The search covers 12 point defects in crystals that contain tin, of which one with a change in volume per atom of -0.86 %, to within 0.10 %, is required. Each candidate is calculated individually with PBE+D3(BJ) in GPAW 26.7.0. The candidates, together with their distances to the site's neighbours from earlier calculations, are listed below.

| candidate | crystal structure | defect | mean distance to neighbours (Å) |
|---|---|---|---|
| ZrSnS4 | P3m1 | In-doped, cell of 24 atoms | 2.6107 |
| ZrSnSe4 | P2/m | In-doped, −3% biaxial strain in the (100) plane, cell of 24 atoms | 2.7515 |
| HfSnSe2S2 | P3m1 | 25% Sb | 3.0321 |
| TiSn2Se4S2 | P3m1 | 12.5% Nb | 2.4914 |
| Cu5AuSn6 | P-3m1 | 16.7% In | 2.7439 |
| Sn2TeSeS2 | P3m1 | 12.5% Ga, +1% biaxial strain in the (0001) plane | 2.8322 |
| ZrTiSn2S8 | P3m1 | 12.5% P | 2.4878 |
| Sn2Se3S | P3m1 | Bi-doped, cell of 24 atoms | 2.8685 |
| TaSnSe2S2 | P3m1 | 25% Cl | 2.6183 |
| HfSnSeS3 | P3m1 | Cl-doped, cell of 24 atoms | 2.6585 |
| SnSeS | Cm | Al-doped, cell of 24 atoms | 2.5013 |
| ZrSn3Se8 | P-3m1 | P-doped, cell of 36 atoms | 2.5957 |

Previous results for point defects in crystals that contain tin indicate that the change in volume per atom is mostly larger where the distance to the site's neighbours is larger. This relation informs the selection.

The first candidate is ZrTiSn2S8 with 12.5% P, for which the change in volume per atom comes out as -1.10 %. To raise the result, the search moves to a larger distance to the site's neighbours, selecting Al-doped SnSeS (2.5013 Å). The value obtained is -4.44 %. For Al-doped SnSeS, the value departs from the target rather than approaching it. This shows that the distance to the site's neighbours is not all that matters, and further candidates are considered. Since the value falls short of the target, the next candidate should have a larger distance to the site's neighbours. The choice falls on Bi-doped Sn2Se3S (2.8685 Å), which gives 1.55 %. On a linear estimate, the target should be met at a distance to the site's neighbours near 2.7208 Å. Cu5AuSn6 with 16.7% In, with a distance to the site's neighbours of 2.7439 Å, is the nearest of the remaining crystals and gives -0.82 %. This identifies the crystal sought, and the search concludes after four runs.